**Tuning the density of TaB2 (P6/mmm) through the pressure**

We seek the pressure at which TaB2 (P6/mmm) attains a density of 12.40 g/cm³, within 0.02 g/cm³, using PET-OMAD-S calculations in UPET 0.3.1. Calculations are, however, available only at 0, 2, 4 and 8 GPa, so the answer must be drawn from these settings alone.

The calculation at 4 GPa returns 12.60 g/cm³. Because pressure raises the density, a value that is too high indicates which side of the range to explore. The next run, at 2 GPa, yields 12.51 g/cm³. Drawing a straight line through the two most recent results, one expects the target at roughly -0.4 GPa. At 0 GPa, the nearest available setting, the value is 12.41 g/cm³. The target of 12.40 g/cm³ is thereby met to within the tolerance, and the search stops here.